## Search among crystals of four elements for a given maximum zone-centre phonon frequency without LO shift

The question is which of 11 crystals of four elements reaches a maximum zone-centre phonon frequency without LO shift of 764.57 cm⁻¹, within 7.00 cm⁻¹. Candidates are calculated one after another using rigid-ion Morse in LAMMPS. Known bulk modulus of the candidates, taken from earlier calculations:

| candidate | structure | bulk modulus (GPa) |
|---|---|---|
| Ba2ZrTiO6 | Fm-3m | 169.70 |
| Sr2ZrSnO6 | P4/m | 155.54 |
| AlCuSn2O6 | R3 | 163.62 |
| MgAl4CoO8 | F-43m | 209.24 |
| Ba3SrSn2O8 | Amm2 | 101.76 |
| BaSrTiO4 | I4mm | 106.73 |
| Ba7CaZr8O24 | Pm-3m | 181.03 |
| Li2ZnGeO4 | C2/m | 145.50 |
| Ca2ZrTiO6 | P4mm | 153.71 |
| SiGeSn2O8 | P2/m | 253.13 |
| MgZnSn2O6 | Cm | 91.11 |

Earlier results for crystals of four elements show that those with a higher bulk modulus mostly have a higher maximum zone-centre phonon frequency without LO shift. This guides the choice. First candidate: Ca2ZrTiO6, with a maximum zone-centre phonon frequency without LO shift of 1015.75 cm⁻¹. Since the value is too high, MgZnSn2O6 is tried next for its lower bulk modulus of 91.11 GPa. It gives 762.55 cm⁻¹. Close enough to 764.57 cm⁻¹, so this crystal is the one looked for.